The question was at which pressure the minimum direct gap of BaO (rock salt) came to 3.23 eV, within 0.01 eV. This was answered by HSE06@PBE calculations in GPAW 26.7.0. Geometry: relaxed with PBEsol prior to the calculations recorded here. The runs were limited to 0, 1.5, 3 and 6 GPa. No other settings were possible.

Started at 0 GPa. Result: 3.33 eV. The result of the first run, made at an end of the range of settings, was too high. That left only the settings on one side. 3 GPa was tried next and gave 3.19 eV.

A linear estimate placed the target at about 2.1 GPa. The run was made at 1.5 GPa instead, as the nearest possible setting, and gave 3.26 eV. Between the neighbouring settings 1.5 GPa and 3 GPa the result crossed the target, 3.23 eV, but neither run landed within the tolerance. Best result: 1.5 GPa, giving 3.26 eV. A straight-line estimate placed the target near 2.1 GPa.